Task: find the biaxial strain in the (001) plane at which HfTi6N7 (I4/mmm) has a volume per atom of 9.834 Å³ ± 0.030 Å³, using PBEsol in Quantum ESPRESSO 7.5. You can run the calculation at -2, -1, 0, +1 and +2 %, but at no other setting.

A first calculation at -2 % yields 9.352 Å³. The current result is too low. Because stretching a crystal usually gives it more volume, the step goes to -1 %. It gives 9.507 Å³. From a straight line through the last two points, the target lies at about +1.1 %. At +1 %, the nearest available setting, the run gives 9.815 Å³. The result is close enough to 9.834 Å³, and the search ends here.